At which pressure does Ta5NbN6 (R3) have a volume per atom of 13.00 Å³? A deviation of up to 0.03 Å³ is accepted. The search uses PBE calculations run in SIESTA. No runs can be made at settings other than 0, 3, 6, 9 and 12 GPa.

At 0 GPa, the first run gives 13.17 Å³. Status: the value is too high. Known relation: pressure lowers the volume per atom. Next setting: 3 GPa. Result: 13.00 Å³. The tolerance is met. The search concludes with two runs in total.